The question was at which biaxial strain in the (110) plane the density of states near the Fermi level of Cr2FeRuN (P4/mmm) would reach 1.162 states/eV per atom, within 0.005 states/eV per atom, and we answered it with PBEsol calculations in Quantum ESPRESSO. Only the settings -1, 0, +1 and +2 % are admissible for the calculations.

Our first try was at 0 %, which came out at 1.177 states/eV per atom. The value so far was too high. One point could not tell us the direction, so a second run at +2 % was needed, and it gave 1.246 states/eV per atom. Since the last step made things worse, we switched to the other side with a run at -1 % and got 1.154 states/eV per atom. We had bracketed 1.162 states/eV per atom between the neighbouring settings -1 % and 0 %, but both results missed it by more than the tolerance. -1 % was the closer, with 1.154 states/eV per atom. If we drew a straight line between the two, it met the target at around -0.7 %.